At which share of In replaced by Si does the lattice parameter a of InAs (zinc blende) reach 6.1727 Å, within 0.0030 Å? I answer this with PET-OMat-S calculations in UPET 0.3.1. Available settings: 0, 3.7, 6.25 and 12.5 %. Calculations at other settings are not possible.

At 12.5 %, the result is 6.1390 Å. My first run used the setting at one end of the range, and its result came out too low. That leaves only settings on one side, so I ran 3.7 % next, which gives 6.1745 Å. This meets the target within the tolerance, which ends the search after two runs.